A search for a target lattice parameter c of Sn2Pb6Te3Se5 (Pm) by adjusting the share of Te replaced by S

The aim is to find the share of Te replaced by S at which the lattice parameter c of Sn2Pb6Te3Se5 (Pm) reaches 12.4227 Å, within 0.0200 Å. Calculations with PBEsol in the unnamed code are used to answer this. At settings other than 0, 33.3, 66.7 and 100 %, no runs could be done.

The first run, at 33.3 %, gives 12.3612 Å. The value is too low. Since a single run does not show the direction, a second run follows at 0 %, giving 12.4259 Å. This is within the tolerance, so the search ended after two runs. Exactly 12.4227 Å would lie at about 1.6 %, based on interpolation between the runs.